## Identifying a crystal of specified longitudinal speed of sound among crystals of space group P6_222

The question addressed is which of 9 crystals of space group P6_222 reaches a longitudinal speed of sound of 8.064 km/s, within 0.200 km/s. The longitudinal speed of sound is obtained candidate by candidate from PBE calculations in VASP.

Values of the mean nearest-neighbour distance from earlier calculations are listed below for all candidates.

<table>
<tr><th>candidate</th><th>mean nearest-neighbour distance (Å)</th></tr>
<tr><td>MoPb2</td><td>2.9936</td></tr>
<tr><td>ZnTe</td><td>2.7152</td></tr>
<tr><td>SiO2</td><td>1.6230</td></tr>
<tr><td>MoSi2</td><td>2.5694</td></tr>
<tr><td>VSi2</td><td>2.4894</td></tr>
<tr><td>WSi2</td><td>2.5788</td></tr>
<tr><td>WSn2</td><td>2.9245</td></tr>
<tr><td>WPb2</td><td>2.9947</td></tr>
<tr><td>TiO2</td><td>1.8217</td></tr>
</table>

Since earlier results for crystals of space group P6_222 show a lower longitudinal speed of sound mostly where the mean nearest-neighbour distance is larger, the candidates are chosen with this in view.

1. For VSi2, the first candidate, the longitudinal speed of sound comes out as 8.961 km/s.
2. The value is above the target. A larger mean nearest-neighbour distance is therefore sought, and ZnTe (2.7152 Å) is calculated next, giving 3.697 km/s.
3. According to a linear estimate based on the last two results, the target corresponds to a mean nearest-neighbour distance of about 2.5279 Å. MoSi2, at 2.5694 Å, is the closest candidate remaining and gives 8.091 km/s.

This crystal therefore meets the target of 8.064 km/s, and the search concludes after three runs.